Finding a target density in crystals that contain bromine

This search covers 13 crystals that contain bromine. The target is a density of 3.58 g/cm³, within 0.05 g/cm³, and each candidate gets its own LAK run in VASP. Known values of the mean atomic mass for the candidates:

```
candidate            mean atomic mass (u)
AgBr (rock salt)                     93.9
SrIBr (P4/nmm)                       98.1
CsRbSn2Br6 (P4/mmm)                  93.5
BaBr2 (fluorite)                     99.0
CsSrBr3 (Pnma)                       92.0
RbSe3Br (R3m)                        80.5
KBrO3 (R3m)                          33.4
CsCdBr3 (P6_3/mmc)                   97.0
SrCa2AsBr3 (P4/mmm)                  68.9
MgBrF (P6_3/mmc)                     41.1
BaPbPBr (Pmm2)                      113.9
SrPbPBr (Pmm2)                      101.4
CsSrBrCl2 (P4mm)                     74.3
```

We use a trend from earlier results for crystals that contain bromine: where the mean atomic mass is higher, the density is mostly higher. For AgBr, the first candidate, the density is 5.96 g/cm³. Above target. KBrO3 has a lower mean atomic mass, 33.4 u, and gives 3.33 g/cm³. From the last two results, a straight line gives about 39.2 u for the mean atomic mass. We take MgBrF (41.1 u) and get 2.98 g/cm³. This breaks the rule of thumb: MgBrF lands further from the target. The mean atomic mass is only a rough guide. The search goes on. Since the result is too low, the next candidate has a higher mean atomic mass: SrCa2AsBr3, at 68.9 u, giving 3.56 g/cm³. That matches 3.58 g/cm³. The search ends after four runs.